For La2Te2S (R-3m), we search for the biaxial strain in the (0001) plane that gives a density of 5.086 g/cm³ within 0.020 g/cm³. The calculations use HSE06+D3 in VASP 6.6.1. The available settings are -3, -1.5, 0, +1.5 and +3 %, and no others.

The first run, at 0 %, gives 5.260 g/cm³. So far the result is too high, and stretching a crystal usually lowers its density. The search therefore continues with +1.5 % and obtains 5.164 g/cm³. A straight line through the last two runs reaches the target at about +2.7 %. The nearest available setting is +3 %, and it gives 5.076 g/cm³. This is close enough to the target of 5.086 g/cm³, which ends the search after three runs.